This section looks for a density of states near the Fermi level of 1.516 states/eV per atom, to within 0.020 states/eV per atom, among 8 films with (010) faces that contain indium. The density of states near the Fermi level of each candidate is computed separately with PBE in the unnamed plane-wave code.

Earlier calculations give the mean nearest-neighbour distance for every candidate, as shown in the following table.

```
candidate          crystal structure                     film  mean nearest-neighbour distance (Å)
AlInB2N4(010)                      –  10 Å, In at the surface                                 1.69
La6MgIn(010)                      Cm                    9.4 Å                                 3.38
In3Ag2Au3Pd4(010)               Imm2                   18.9 Å                                 2.85
Mg3ZnIn2(010)                  P-62m                    5.0 Å                                 2.99
In2Ni3Bi2(010)                  C2/m                   10.4 Å                                 2.62
In2Ni3Sb2(010)                    Cm                    6.1 Å                                 2.57
Sr4In2PN(010)                   Amm2                    5.9 Å                                 2.77
InSn(010)                       Cmme                    4.6 Å                                 3.16
```

Since earlier results for films with (010) faces that contain indium mostly pair a larger mean nearest-neighbour distance with a higher density of states near the Fermi level, the candidates are chosen accordingly.

A first calculation for Sr4In2PN(010) gives 0.684 states/eV per atom.

Being below the target, this calls for a larger mean nearest-neighbour distance. La6MgIn(010), at 3.38 Å, gives 1.508 states/eV per atom.

The crystal matches the target value 1.516 states/eV per atom within the tolerance, which ends the search.